At which thickness of a film with (100) faces does the electron affinity of Cd3SeS2 (Imm2) reach 4.40 eV, within 0.03 eV? This is answered by calculations with PBEsol in GPAW 26.7.0. Before these calculations, the structures had been relaxed with a different method, r2SCAN. The admissible settings are 4.2, 6.3, 8.4 and 10.4 Å, and no values between them are computed.

The search starts at 6.3 Å. The result there is 4.16 eV.

With the value below the target and no trend yet known, the next run is at 8.4 Å. It yields 4.39 eV.

The target is reached within the tolerance after two runs, and the search ends here.